Calculations with LDA in the unnamed code are used to find out which isotropic strain brings the band gap of Cs2AgBiBr6 (Fm-3m) to 0.85 eV, to within 0.01 eV. Only a fixed set of settings is available for the runs, namely -3, -2.25, -1.5, -0.75 and 0 %.

The search starts at 0 %, where the result is 0.94 eV. Since the first result was too high and it came from the setting at the very end of the range, the search had to move in the only direction left. This led to -1.5 %, which gave 0.86 eV. This result is close enough to the target of 0.85 eV, and the search stops after two runs.